To find a Debye temperature of 158.2 K, within 10.0 K, among 14 crystals of space group F-43m, we evaluate the candidates one at a time with CHGNet 0.3.0 in the chgnet package.

Earlier calculations supply the volume per atom for all candidates, and the table below lists them.

```
candidate	volume per atom (Å³)
TiZn4SiO8	10.646
PtTeS	24.873
Be5Au	9.633
CsRbSiF6	19.122
ZnCdCo4O8	10.441
CdCo4HgO8	11.012
NaLaTaAlO6	11.766
CoCuRh4O8	11.448
NaLuCo4O8	10.769
MoTeS	22.405
CaCdCo4O8	11.042
Be5Pt	8.923
CsRbGeF6	20.186
Be5Pd	9.041
```

Earlier results indicate that, within crystals of space group F-43m, the Debye temperature is mostly lower where the volume per atom is larger. This trend guides the selection.

For the first candidate, NaLaTaAlO6, the calculation gives 502.4 K. To bring the result down, the next candidate is PtTeS, whose volume per atom of 24.873 Å³ is larger. It gives 131.2 K. From the last two results, a linear estimate places the target at a volume per atom of about 23.920 Å³. We choose MoTeS, whose volume per atom of 22.405 Å³ is nearest, and obtain 85.5 K. For MoTeS, the value moves the wrong way despite its volume per atom, which shows the limits of the rule of thumb. The search continues. Since the value is too low, the search moves to CsRbSiF6, whose volume per atom is smaller at 19.122 Å³. Its result is 152.6 K. This meets the target of 158.2 K, so this crystal is the one sought.